Setting the mean nearest-neighbour distance of Pt2SiGe (P2_1/m) by variation of biaxial strain in the (010) plane

Target for this series: a mean nearest-neighbour distance of 2.470 Å for Pt2SiGe (P2_1/m), within 0.001 Å, by adjusting the biaxial strain in the (010) plane. Calculations are done with SevenNet-0 in SevenNet 0.13.0. It should be recorded that runs were possible at -1.5, 0, +1.5 and +3 % and at no other settings.

The first run, at 0 %, gave 2.452 Å. It is known that stretching a crystal usually moves its atoms apart. As the present value is too low, the search moved to +1.5 %, which gave 2.463 Å.

The last two results, joined by a straight line, indicate roughly +2.5 %. At +3 %, the closest setting, the result was 2.471 Å. This result falls within the accepted tolerance around the target of 2.470 Å. No further setting was tested.